Among 9 crystals that contain mercury, we seek one with a density of states near the Fermi level of 0.11 states/eV per atom within 0.02 states/eV per atom. The density of states near the Fermi level is calculated for one candidate at a time with PBE+D4 in CP2K. Earlier calculations provide the mean nearest-neighbour distance for every candidate, as summarised in the following table.

| candidate | structure | mean nearest-neighbour distance (Å) |
|---|---|---|
| ZnHg3 | Cu3Au type | 3.1428 |
| Hg2PCl | P3m1 | 2.5661 |
| CdHg2 | I4/mmm | 2.9807 |
| BaHg | CsCl type | 3.5894 |
| LiHgB2C2 | P-3m1 | 1.9092 |
| Hg2PBr | R3m | 2.5877 |
| ZnHg3 | Fm-3m | 3.0934 |
| ZnHg3 | I4/mmm | 3.1267 |
| CuHgBr2 | P-4m2 | 2.8316 |

For crystals that contain mercury, prior data suggest that the mean nearest-neighbour distance and the density of states near the Fermi level rise together: a larger mean nearest-neighbour distance mostly coincides with a higher density of states near the Fermi level. This relation is used to guide the search.

For the first candidate, ZnHg3 (I4/mmm), the calculation yields 0.32 states/eV per atom.

The result being too high, the search proceeds to Hg2PBr, whose mean nearest-neighbour distance of 2.5877 Å is smaller. It returns 0.11 states/eV per atom.

This crystal is therefore the one sought, and the search ends after two runs.